Task: find the share of Hf replaced by Ti that gives HfN (rock salt) a lattice parameter a of 4.46 Å, within 0.01 Å. The answer comes from PBEsol calculations done in VASP. A run can be set up at 0, 25, 50, 75 and 100 %, but not at any other setting.

The first setting is 75 %, and it gives 4.30 Å. Too low so far. To learn the direction, a second run is made at 50 %, giving 4.37 Å. A straight line through the last two points crosses the target at about 18 %. Of the available settings, 25 % is nearest. It gives 4.44 Å. The direction was right, but the step was too short. Going further to 0 % gives 4.49 Å. Both 0 % and 25 % fall outside the tolerance, although the target of 4.46 Å lies between their results. They are neighbours, so no setting remains between them. The nearest result is that of 25 %, 4.44 Å. A straight line through the two results meets the target near 15 %.